# Screening crystals that contain manganese by bulk modulus

We screen 12 crystals that contain manganese for a bulk modulus of 220.94 GPa, with a tolerance of 6.00 GPa. Each calculation uses MACE-MPA-0 in MACE 0.3.16 and treats a single candidate. For each candidate, the volume per atom is known from previous calculations. These values are shown below.

| candidate | volume per atom (Å³) |
|---|---|
| MnRuP2 (Pmn2_1) | 12.5 |
| MnFeS2O8 (Amm2) | 12.7 |
| MnCoRuSi (F-43m) | 12.2 |
| Mn2Co3 (Immm) | 11.1 |
| Mn3FeGe4 (R3) | 13.4 |
| Mn5CuSe6 (R-3) | 19.7 |
| MnFeNiPt (P4mm) | 13.5 |
| MnAl2Ag (P4/mmm) | 14.7 |
| MnFe2NiB4 (Pm) | 7.8 |
| NbMnB4 (Pmmm) | 8.7 |
| MnMoCS (P-6m2) | 12.1 |
| Mn4CoP (P4/mcc) | 11.1 |

The choice of candidates follows a trend in earlier results for crystals that contain manganese. There, a larger volume per atom mostly comes with a lower bulk modulus.

MnAl2Ag is calculated first. The result is 110.85 GPa.

The result undershoots. A smaller volume per atom should help, so we take NbMnB4 (8.7 Å³). It returns 209.70 GPa.

A linear estimate from the last two results suggests a volume per atom near 8.0 Å³. The closest remaining candidate is MnFe2NiB4, with 7.8 Å³. Its result is 218.84 GPa.

This crystal is therefore the one sought, and the search ends.